At which pressure does the density of BaZrAl2O6 (P4/mmm) come to 6.17 g/cm³, within 0.03 g/cm³? We determine this with r2SCAN in GPAW 26.7.0. Only the settings 0, 5, 10 and 20 GPa are open to calculation.

Our first run uses 0 GPa and returns 5.95 g/cm³. The value so far is too low. Since pressure raises the density, the next run moves to 5 GPa, which gives 6.09 g/cm³. The last two runs, joined by a straight line, point to about 7.9 GPa. At 10 GPa, the nearest available setting, the result is 6.22 g/cm³. The search ends without a match. Between 5 GPa and 10 GPa the results pass 6.17 g/cm³, but neither is close enough. The best of them is 10 GPa, which gives 6.22 g/cm³. Interpolating linearly between the two results gives roughly 8.1 GPa for the target.

The following table gathers all runs from this section in the order of their execution.

| pressure (GPa) | density (g/cm³) |
|---|---|
| 0 | 5.95 |
| 5 | 6.09 |
| 10 | 6.22 |